### Solving for biaxial strain in the (001) plane: the mean nearest-neighbour distance of WSe3 (P4/ncc)

For WSe3 (P4/ncc), we search for the biaxial strain in the (001) plane at which the mean nearest-neighbour distance equals 2.3660 Å within 0.0005 Å. All runs use optB88-vdW in CP2K. Runs are possible at -1.5, -1, -0.5 and 0 %, and at no other setting.

The search begins at 0 %, which gives 2.3748 Å.

We know that stretching a crystal usually moves its atoms apart. With the current value too high, this points to -1 %, which yields 2.3687 Å.

A linear estimate puts the target at about -1.44 %. The closest available setting is -1.5 %, which yields 2.3657 Å.

This meets the target: at -1.5 %, the value is 2.3657 Å, close enough to 2.3660 Å after three runs.